## Locating the biaxial strain in the (11-20) plane at which In2AsN (R3m) reached the desired mean nearest-neighbour distance

We sought the biaxial strain in the (11-20) plane at which In2AsN (R3m) had a mean nearest-neighbour distance of 2.325 Å, within 0.001 Å, and answered the question with SevenNet-l3i5 in SevenNet. Only the settings -0.5, 0, +0.5 and +1 % were open to calculation.

At −0.5 %, the first calculation yielded 2.321 Å. Because stretching a crystal usually moves its atoms apart, and the value up to this point was too low, +0.5 % was taken as the next setting. It yielded 2.330 Å. A straight line through the two most recent runs met the target at roughly −0.06 %. Since 0 % was the nearest available setting, it was taken next. It gave 2.327 Å. The results for −0.5 % and 0 %, two neighbouring settings, bracketed the target of 2.325 Å without either lying within the tolerance, so no setting was found. The closest result, 2.327 Å, came from 0 %. A linear estimate put the crossing at about −0.17 %.